## Matching a wanted bulk modulus within crystals of space group R3

The bulk modulus should be 165.8 GPa, within 4.0 GPa. Candidates: 11 crystals of space group R3, calculated in turn with SevenNet-l3i5+D3(BJ) in SevenNet 0.13.0.

The table lists the mean nearest-neighbour distance of each candidate, taken from earlier calculations.

```
candidate      mean nearest-neighbour distance (Å)
Al5GaN6                                     1.8923
KLiTaNbO6                                   2.0060
LaSc2AlO6                                   2.0040
Y3SbO6                                      2.2318
Mg2HfTiO6                                   1.9714
Sc3SbO6                                     2.0945
TiZn2PbO6                                   1.9754
Y2AlGa3In2O12                               2.0289
Al3InO6                                     1.9001
HfZn2SnO6                                   2.0137
MgTi2NiO6                                   1.9069
```

The choice of candidates follows a trend seen earlier for crystals of space group R3. Those with a larger mean nearest-neighbour distance mostly have a lower bulk modulus.

Starting with Al3InO6: 209.0 GPa.

Too high. LaSc2AlO6, whose mean nearest-neighbour distance is 2.0040 Å, is larger in mean nearest-neighbour distance and gives 166.0 GPa.

The result is close enough to 165.8 GPa, and the search ends with this crystal.